Problem: at which biaxial strain in the (001) plane does the density of Al6CoNi5 (P2/m) reach 6.01 g/cm³, within 0.01 g/cm³? Calculations with MACE-MPA-0 in MACE answer this. Only the following settings are available for calculation: -2.4, -1.6, -0.8 and 0 %.

The search begins at 0 %, where the value is 5.96 g/cm³. The value so far is too low. Since stretching a crystal usually lowers its density, the next run uses −1.6 %. It gives 6.04 g/cm³. Fitting a straight line to the last two runs gives roughly −1.00 %. The closest setting is −0.8 %, where the value is 6.00 g/cm³. The result lies within the tolerance, and the search stops here, after three runs.